Finding the biaxial strain in the (001) plane at which CoPd (P4/mmm) reaches a target mean nearest-neighbour distance

At which biaxial strain in the (001) plane does the mean nearest-neighbour distance of CoPd (P4/mmm) come to 2.60 Å, within 0.01 Å? This was determined from MEAM calculations in LAMMPS. Within this study, runs can be made at -1, 0, +1 and +2 % and at no other setting.

A first calculation at 0 % results in 2.63 Å. At this stage the result was too high. It is known that stretching a crystal usually moves its atoms apart, so -1 % was chosen next, giving 2.60 Å. This lies within the tolerance, and the search for 2.60 Å ended after two runs.